The question is which of 10 crystals that contain nitrogen has a transverse speed of sound of 3.603 km/s, within 0.100 km/s. The transverse speed of sound is calculated for one candidate at a time with vdW-DF-C09 in SIESTA. For every candidate, the known mean atomic mass is given in the following table.

\begin{tabular}{lr}
\hline
candidate & mean atomic mass (u) \\
\hline
Ca4ZnCdN4 (Cmmm) & 39 \\
In2PN (P-4m2) & 69 \\
InAlN2 (P-4m2) & 42 \\
HfNF (half-Heusler) & 70 \\
ZrNF (half-Heusler) & 41 \\
LiZnN (half-Heusler) & 29 \\
Al2PN (R3m) & 25 \\
MgGeN2 (R-3m) & 31 \\
Ni2CN (P4/mmm) & 36 \\
Ti3NbN4 (Pm-3m) & 37 \\
\hline
\end{tabular}

Earlier results for crystals that contain nitrogen show that those with a higher mean atomic mass mostly have a lower transverse speed of sound, and this guides the choice.

A first calculation, for LiZnN, yields a transverse speed of sound of 4.858 km/s.

The value lies above the target, so the search turns to a higher mean atomic mass and takes InAlN2, at 42 u. This gives 3.582 km/s.

Its value matches the target of 3.603 km/s within the tolerance, so the search ends here.